Dependence of the film height of CdCl2 (single layer) on biaxial strain in its plane

At what biaxial strain in its plane does the film height of CdCl2 (single layer) equal 2.887 Å to within 0.005 Å? This is determined by LDA calculations in GPAW. Runs can be performed at -0.8, 0, +0.8 and +1.6 %, and at no other setting.

The first run, at +0.8 %, gives 2.823 Å. The value is below the target. To find which way the setting must move, a second run is made at +1.6 %, which gives 2.790 Å. From the last two runs a linear estimate gives about −0.75 %, so the next run is at −0.8 %, the nearest setting to it. It returns 2.890 Å. The result lies within the tolerance, so the search ends here.

The runs are summarized in the following table, in chronological order.

| strain (%) | height (Å) |
|---|---|
| 0.8 | 2.823 |
| 1.6 | 2.790 |
| −0.8 | 2.890 |